### Selecting a crystal with a set maximum zone-centre phonon frequency without LO shift from crystals that contain zinc

The search covers 12 crystals that contain zinc and looks for a maximum zone-centre phonon frequency without LO shift of 867.6 cm⁻¹ within 30.0 cm⁻¹. Each candidate is calculated in turn with SevenNet-l3i5 in SevenNet 0.13.0.

Known mean atomic mass for all candidates:

```
candidate,structure,mean atomic mass (u)
ZnFe2Ru,Heusler,69.5
Zn2Cd2Te3Se,R3m,102.2
ZnSiSbP,I2_12_12_1,61.5
MgZnS2,P-4m2,38.5
Zn2Fe3Co3C2,P4mm,49.9
ZnCr4GeC2,P-6m2,46.3
MgZn2CdTe4,Cm,97.2
ZnCdCu2O4,Pm,46.1
CaNdTaZnO6,F-43m,52.7
MgZnTe2,P3m1,86.2
NbZn2AsO7,C2/m,37.3
Zn2CuO3,Imm2,40.4
```

Within crystals that contain zinc, candidates with a higher mean atomic mass have mostly shown a lower maximum zone-centre phonon frequency without LO shift in earlier results, which directs the selection.

ZnSiSbP comes first and gives 398.6 cm⁻¹.

The result lies below the target, so the search moves to a lower mean atomic mass. NbZn2AsO7, at 37.3 u, gives 884.4 cm⁻¹.

The search stops here, since this crystal matches 867.6 cm⁻¹.